Task: find the shear strain between [100] and [010] at which MnFeNiPt (Pmmm) has a mean nearest-neighbour distance of 2.53 Å, give or take 0.01 Å. Each run uses PBEsol in GPAW. Only a fixed set of settings is allowed: 0, +2.25, +4.5 and +6.75 %.

Run one, at +2.25 %, returns 2.56 Å. The result lies above the target, and one run gives no direction. So we also run at +6.75 %, which gives 2.50 Å. Fit a straight line to the last two points. It meets the target at about +4.5 %. So the next run is at +4.5 %, the nearest setting, and gives 2.53 Å. This meets the target of 2.53 Å. We stop here.

The following table gathers the runs just described. The order is that in which they were made.

```
strain (%)  mean nearest-neighbour distance (Å)
2.25                                       2.56
6.75                                       2.50
4.5                                        2.53
```